## Crystals of space group C2: picking a crystal with the desired maximum zone-centre phonon frequency without LO shift

There are 13 crystals of space group C2 to choose from, and the goal is a maximum zone-centre phonon frequency without LO shift of 752 cm⁻¹ within 30 cm⁻¹. Candidates are calculated in turn with PBE in VASP 6.6.1.

For each candidate, the mean nearest-neighbour distance from earlier calculations is as follows.

| candidate | mean nearest-neighbour distance (Å) |
|---|---|
| Li2TaNbO6 | 1.9842 |
| MnZnSb2O7 | 1.9598 |
| NaLiTaNbO6 | 2.0045 |
| ScInSi2O7 | 1.7292 |
| In4SeS5 | 2.5991 |
| HfSi2O6 | 1.6656 |
| Al2B3P5 | 2.0693 |
| Si3CO8 | 1.5292 |
| TiSi2O6 | 1.6534 |
| Ta2Nb3N5 | 2.2303 |
| Al2B3As5 | 2.1810 |
| Si2SnO6 | 1.6688 |
| Ga6AsP5 | 2.3899 |

The choice follows a trend seen in earlier results for crystals of space group C2: those with a larger mean nearest-neighbour distance mostly have a lower maximum zone-centre phonon frequency without LO shift. The first candidate is HfSi2O6, with a maximum zone-centre phonon frequency without LO shift of 1066 cm⁻¹. The result is above the target, so I moved to a crystal with a larger mean nearest-neighbour distance, namely NaLiTaNbO6 at 2.0045 Å. It gives 746 cm⁻¹. This is close enough to 752 cm⁻¹, and the search ends here after two runs.